### Which biaxial strain in the (0001) plane gives Al2Ga3N5 (R3m) the wanted minimum direct gap

At which biaxial strain in the (0001) plane does the minimum direct gap of Al2Ga3N5 (R3m) reach 2.801 eV, within 0.009 eV? We answer this with r2SCAN calculations in VASP. Only the settings -0.75, 0, +0.75 and +1.5 % are available for runs.

At 0 %, the first calculation yields 2.785 eV. Too low, but a single point does not tell the direction. The second run, at +0.75 %, gives 2.733 eV. Moving this way made things worse, so we turn to -0.75 %. This gives 2.829 eV. Both neighbouring settings, -0.75 % and 0 %, miss the tolerance, although the target of 2.801 eV lies between their results. The search therefore reports 0 % as the closest, with 2.785 eV. Interpolating linearly between the two results gives an estimate of about -0.27 %.